# Finding a crystal with a set effective hole mass among crystals that contain tin

This search asks which of 10 crystals that contain tin has an effective hole mass of 1.421 mₑ, within 0.090 mₑ. We calculate the effective hole mass with WC in SIESTA, one candidate at a time.

From earlier calculations, the band gap of every candidate is known:

| candidate | band gap (eV) |
|---|---|
| SiGe2SnO8 (P-1) | 1.23 |
| Mg2Ge3Sn3O8 (Pm) | 0.89 |
| GeSnTeSe (R3m) | 0.31 |
| Cs2GeSnBr6 (P4/m) | 0.36 |
| Ge4SnTe4S (R3m) | 0.50 |
| Si3SnO8 (C2/m) | 2.89 |
| SnSiO4 (I4_1/amd) | 1.76 |
| MgSnAs2 (I-42d) | 0.41 |
| ZnCdSn2O6 (R3) | 0.98 |
| Ge3SnSe8 (C2) | 1.05 |

The search draws on a trend from earlier results: crystals that contain tin with a larger band gap mostly have a larger effective hole mass.

1. The search begins with Cs2GeSnBr6, which gives 0.056 mₑ.
2. Too low, so we choose SiGe2SnO8, whose band gap is larger at 1.23 eV. Its result is 1.461 mₑ.

The result falls within the tolerance of the target, so this crystal is the one sought, found after two runs.